Which of 12 crystals of three elements has a Debye temperature of 509.64 K, within 20.00 K? The Debye temperature is calculated with PBEsol in the unnamed plane-wave code, one candidate at a time. The candidates and their known mean atomic masses are:

```
candidate            mean atomic mass (u)
TiMoN2 (P312)                          43
Ti3W3Si4 (Amm2)                        81
TiTaW2 (Cmm2)                         149
HfMoSi (P-62m)                        101
Ca3La3Pb2 (R-3m)                      119
Be3CuS4 (P-43m)                        27
Al6AsN5 (P31m)                         26
Ga3In2N5 (R3m)                         51
TiAl5Co (P4/mmm)                       35
Al2PtRh (C2/m)                         88
Co3Ni2Pt (I4_1/amd)                    82
Ce3ZrO8 (P4/mmm)                       53
```

Earlier results for crystals of three elements show that those with a higher mean atomic mass mostly have a lower Debye temperature. This trend guided the choice of candidates. The search starts with Co3Ni2Pt, which gives 460.83 K. Since the value is below the target, Ti3W3Si4 is chosen for its lower mean atomic mass of 81 u. Its result is 499.61 K. This is the crystal sought. The search took two runs.